**Finding the strain along [0001] under uniaxial stress at which AlIn3AsP3 (P3m1) reaches a set mean nearest-neighbour distance**

Goal: the strain along [0001] under uniaxial stress at which the mean nearest-neighbour distance of AlIn3AsP3 (P3m1) reaches 2.4991 Å, within 0.0006 Å. Calculations use PBEsol in VASP. The available settings are -0.75, 0, +0.75 and +1.5 %. No others can be run.

Starting point: 0 %. Result: 2.4901 Å. The value so far is too low. It is known that stretching a crystal usually moves its atoms apart. So the next setting is +0.75 %. It gives 2.4943 Å. The last two points on a straight line give about +1.61 % for the target. The run goes to +1.5 %, the nearest option, and gives 2.4988 Å. The target was 2.4991 Å. This result is within the tolerance. No further runs are needed.

The table below gives every run described above, in order.

| strain (%) | mean nearest-neighbour distance (Å) |
|---|---|
| 0 | 2.4901 |
| 0.75 | 2.4943 |
| 1.5 | 2.4988 |